The volume per atom of PbS (rock salt) depends on the share of S replaced by Te. Target: 31.1 Å³, tolerance 0.4 Å³. Each run is a PET-MAD-S 1.6 calculation in UPET. We can run at 0, 25, 50, 75 and 100 % and at no other setting.

We begin at 100 % and get 35.2 Å³. The first run used a setting at the end of the range. Its result was too high. Only settings on one side remain. The next run uses 75 %. It gives 33.2 Å³. A straight line through the last two runs reaches the target at about 49 %. The nearest available setting is 50 %. It gives 31.1 Å³. The result is close enough to 31.1 Å³. The search ends here, after three runs.

For reference, each run is listed below in sequence.

```
share replaced (%),volume per atom (Å³)
100,35.2
75,33.2
50,31.1
```